### Finding the share of C replaced by N that gives ZrC (rock salt) the density of states near the Fermi level I want

The question is at which share of C replaced by N the density of states near the Fermi level of ZrC (rock salt) reaches 0.283 states/eV per atom, within 0.008 states/eV per atom, and LDA calculations in Quantum ESPRESSO are used to find it. Keep in mind that the available settings are limited to 0, 25, 50, 75 and 100 %.

Starting at 25 %, the calculation yields 0.200 states/eV per atom.

The result lies below the target, and a second run at 0 % is needed to see which way the value moves. It comes out at 0.158 states/eV per atom.

From a straight line through the last two runs, the target should be met at around 74 %. The closest setting is 75 %, and it gives 0.281 states/eV per atom.

That is within the tolerance of the target, so the search stops here.